Which of 10 crystals that contain gold has a longitudinal speed of sound of 4.06 km/s, within 0.05 km/s? We calculated the longitudinal speed of sound with PBEsol in the unnamed plane-wave code, one candidate at a time.

The table gives the mean atomic mass, known beforehand for all candidates.

```
candidate,structure,mean atomic mass (u)
Zr4AgAu,P4/mmm,111.62
AgAuSn,R3m,141.18
LiAu5,F-43m,165.30
InAu2Pd,P3m1,153.79
NiAuSn,I4/mmm,124.79
Y3Zn2Au,P4/mmm,99.07
ZnAu2GeTe4,I-4,130.29
CuAu7,Fm-3m,180.29
Cu2AgAu,I4/mmm,107.98
AlGa2Au3O6,C2/m,71.11
```

We guided the choice by a trend seen in earlier results for crystals that contain gold. Those with a higher mean atomic mass mostly show a lower longitudinal speed of sound.

The first calculation, for CuAu7, gives 3.38 km/s.

The value is too low. The next candidate, InAu2Pd, has a lower mean atomic mass of 153.79 u and gives 3.40 km/s.

To raise the result, we chose NiAuSn, whose mean atomic mass is lower (124.79 u). This gives 3.71 km/s.

A linear estimate places the target near a mean atomic mass of 92.05 u. The closest remaining candidate is Y3Zn2Au, with 99.07 u, which gives 4.04 km/s.

This crystal meets the target of 4.06 km/s, and the search ends.